Here we search for the biaxial strain in the (0001) plane that gives ZrSiC2 (P3m1) an effective hole mass of 1.390 mₑ, with a tolerance of 0.030 mₑ, by running r2SCAN+D3(BJ)-ATM calculations in the unnamed code. The structures used here were relaxed beforehand with r2SCAN, another method. Runs are available at -1.6, -0.8, 0, +0.8 and +1.6 % and at no other settings.

The first run, at 0 %, gives 1.179 mₑ. The value is below the target, but a single run does not show the direction. A second run at -0.8 % gives 1.113 mₑ.

From a linear estimate through the last two runs we get about +2.56 %, so we run at the nearest available setting, +1.6 %. It gives 1.458 mₑ. A straight line through the last two runs reaches the target at about +1.13 %. The nearest available setting is +0.8 %, which gives 1.287 mₑ. The search ends without a match. The settings +0.8 % and +1.6 % sit next to each other, and the target of 1.390 mₑ falls between their results, yet both miss the tolerance. Of the two, +1.6 % comes closest with 1.458 mₑ. If we draw a straight line between the two results, it meets the target at roughly +1.28 %.